Which of the crystals that contain tantalum has the formation energy we want

Among 10 crystals that contain tantalum, which one has a formation energy of -0.230 eV/atom, within 0.040 eV/atom? We calculate the formation energy one candidate at a time with LAK in VASP.

Here is the mean nearest-neighbour distance for each candidate, taken from earlier calculations:

```
candidate     structure  mean nearest-neighbour distance (Å)
LiTaO3              R3c                                 1.94
Ta3AlC            Pm-3m                                 2.33
Ta3NbC4           Pm-3m                                 2.25
TaMo3N4           P-3m1                                 2.19
Ta3Ru             Fm-3m                                 2.83
TaIr2            P6_422                                 2.70
TaNiSi     half-Heusler                                 2.46
Ta2SiGe            Pmmm                                 2.63
TaV2N3              R32                                 2.12
TaWC               P3m1                                 2.16
```

For crystals that contain tantalum, earlier results show that the mean nearest-neighbour distance and the formation energy mostly rise together, with a larger mean nearest-neighbour distance going along with a higher formation energy, and that guides the search.

The first calculation is for TaV2N3, and the result is -1.250 eV/atom. The value is too low. The next choice is therefore TaNiSi, which has a larger mean nearest-neighbour distance of 2.46 Å, and its result is -0.250 eV/atom. So the search stops here, since this crystal is the one we were after, found after two runs.